Finding the pressure that gives Pb6TeSe2S3 (P4/mmm) a set lattice parameter c

For Pb6TeSe2S3 (P4/mmm), the pressure that gives a lattice parameter c of 18.321 Å, within 0.010 Å, is sought with TPSS calculations in VASP. Only the settings 0, 0.5, 1 and 2 GPa are available for runs.

Run one: 2 GPa, with 18.211 Å. Because pressure usually shortens the lattice parameters, a value that is too low points to 1 GPa. That setting gives 18.316 Å. That is close enough to 18.321 Å, within tolerance, so no further run is made.